# Selecting among crystals of space group P6/mmm by density

Goal: a density of 5.367 g/cm³, within 0.200 g/cm³, among 13 crystals of space group P6/mmm. Candidates are run singly with PBE in VASP 6.6.1. The candidates, with their known mean atomic mass:

| candidate | mean atomic mass (u) |
|---|---|
| Li2ZrO2 | 27.42 |
| SbP2 | 61.24 |
| Cd3SeS2 | 80.05 |
| Si3Ge | 39.22 |
| In6Te | 116.65 |
| Al3BP4 | 26.96 |
| SnBi3O | 152.33 |
| GaIn3P2 | 79.36 |
| TiTl2Sb3 | 136.98 |
| SrAl5 | 37.09 |
| SiP7 | 30.61 |
| CuAu | 130.26 |
| GaAsSe2 | 75.65 |

Earlier results for crystals of space group P6/mmm show that those with a higher mean atomic mass mostly have a higher density. This guides the choice of the next candidate.

First run: Li2ZrO2, giving 4.212 g/cm³. The value is too low. Si3Ge, whose mean atomic mass is higher at 39.22 u, gives 4.040 g/cm³. The rule of thumb fails for Si3Ge: its result is further from the target. Factors besides mean atomic mass play a part. To raise the value, SbP2 (mean atomic mass 61.24 u, so higher) is tried: 5.255 g/cm³. With this result inside the tolerance, this crystal is the answer. The search ends.